**Re2WMoO12 (P4mm): setting volume per atom by biaxial strain in the (001) plane**

This search looks for the biaxial strain in the (001) plane at which the volume per atom of Re2WMoO12 (P4mm) comes to 13.82 Å³, to within 0.03 Å³. CHGNet 0.3.0 calculations, run in the chgnet package. The available settings are -0.8, 0, +0.8 and +1.6 %, and no others can be run.

Run 1: +0.8 %, result 14.22 Å³.

As stretching a crystal usually gives it more volume, a value that is too high calls for a step toward −0.8 %. That run gives 13.83 Å³.

The target is met within tolerance after two runs. No further runs.